We have 15 crystals of three elements. We want one with a maximum zone-centre phonon frequency without LO shift of 474.7 cm⁻¹, give or take 30.0 cm⁻¹. Each candidate is calculated in turn, using PBEsol in the unnamed plane-wave code. From earlier calculations, we have the following values of volume per atom.

```
candidate         structure  volume per atom (Å³)
Si2CO6                 C222                  11.6
Ti2InCu              I4/mmm                  16.0
Ti4NbRu5               P4/m                  14.4
AlCu2Ag               F-43m                  13.5
SnPbTe2                R-3m                  32.3
Mo2AsP                P-6m2                  14.9
AlGaO3                 R-3c                   9.2
Nb2NiSi2               Immm                  14.0
SnPb3O                Pm-3m                  25.0
MnFeF6                  R-3                  13.7
Zn3GaN                Pm-3m                  14.0
CaSnO3     cubic perovskite                  13.0
Zr4HfO10               R-3m                  10.8
LaLuO3                 R-3c                  14.5
CeCo2Si2             I4/mmm                  14.7
```

Here a rule from crystals of three elements helps. As the volume per atom goes up, the maximum zone-centre phonon frequency without LO shift mostly goes down in these crystals. We choose accordingly.

The first candidate is Zr4HfO10. Its maximum zone-centre phonon frequency without LO shift comes out at 634.0 cm⁻¹.

Since the value exceeds the target, the next candidate should have a larger volume per atom. This is Nb2NiSi2, at 14.0 Å³, which yields 488.7 cm⁻¹.

We have found the crystal we were looking for. The search is over.